We determine the share of Ba replaced by Sr for which the lattice parameter b of BaLiP (P6_3/mmc) equals 7.65 Å within 0.01 Å, and we do so by running PBEsol calculations in VASP. The calculations are possible at 0, 25, 50, 75 and 100 % and at no other setting.

The first run, at 0 %, gives 7.75 Å. I start at one end of the range, and the result is too high. This leaves settings on one side only. With 50 %, the value becomes 7.65 Å. Since the value is within the tolerance, the search ends.